# Search over strain along [11-20] under uniaxial stress for the wanted transverse strain of AlIn2Sb3 (P3m1)

For AlIn2Sb3 (P3m1), we are looking for the strain along [11-20] under uniaxial stress that gives a transverse strain of 0.3 % within 0.1 %. Each run is an LDA calculation in GPAW 26.7.0. For now, the set of settings we can run is limited to -2, -1, +1 and +2 %.

At +2 %, the starting point, the result is -0.6 %. Our current value is too low, and a crystal that is stretched in one direction usually shrinks across it. That tells us which side to search, so the next setting was -1 %, giving 0.3 %. We are now within the tolerance of the target, so no further runs are needed. In total the search took two runs.